Using GPAW and MS2, the mean nearest-neighbour distance of 14 crystals that contain magnesium is calculated one candidate at a time until a value of 2.145 Å within 0.030 Å is found.

Known values of mean atomic mass for all candidates are given in the following table.

```
candidate         structure  mean atomic mass (u)
MgCd2SeS2              P3m1                  65.4
MgGeSbAs         I2_12_12_1                  73.4
MgCuSn         half-Heusler                  68.9
MgSO4                   I-4                  20.1
MgAu              CsCl type                 110.6
MgPd              CsCl type                  65.4
KMgF3      cubic perovskite                  24.1
MgGa6Pd              P4/mmm                  68.6
LiMg2Ge               F-43m                  32.0
MgGeAs2               I-42d                  61.7
MgSe               wurtzite                  51.6
MgH2               fluorite                   8.8
LiMgAs         half-Heusler                  35.4
MgIn2S4              spinel                  54.6
```

The choice is guided by earlier results for crystals that contain magnesium, in which a higher mean atomic mass mostly came with a larger mean nearest-neighbour distance. Calculation of the first candidate, MgSe, yields 2.572 Å. With the result too high, MgSO4 is calculated next, as its mean atomic mass of 20.1 u is lower. The value obtained is 1.556 Å. A straight-line estimate through the last two results gives a mean atomic mass of about 38.4 u. The nearest remaining candidate, LiMgAs at 35.4 u, yields 2.666 Å. The last two results, joined by a straight line, point to a mean atomic mass of about 28.2 u. The candidate LiMg2Ge, with 32.0 u, lies closest and gives 2.896 Å. A step away from the target is seen for LiMg2Ge, against the rule of thumb. The mean atomic mass is thus not all that matters. The search is resumed. As the last value lies above the target, KMgF3, with a lower mean atomic mass of 24.1 u, follows. It yields 2.163 Å. The target of 2.145 Å is met, so this is the crystal that was looked for.